Here we search for the biaxial strain in the (0001) plane that brings the mean nearest-neighbour distance of ZnGeN2 (R-3m) to 2.0416 Å, to within 0.0020 Å. Each trial is a calculation with PBEsol+D3 in GPAW. Only -3.6, -2.4, -1.2 and 0 % are available as settings for the runs, and any answer must be chosen from among them.

Our first calculation, at 0 %, yields 2.0673 Å. Because the current value is too high, we need to push it the other way. Here a basic physical fact helps: stretching a crystal usually moves its atoms apart. Following it, we choose -1.2 % and obtain 2.0544 Å. The last two runs define a straight line that crosses the target at around -2.4 %. At -2.4 %, the closest setting to that, the result is 2.0417 Å. The result lies within the tolerance, which means the search is finished. Reaching 2.0416 Å took three runs.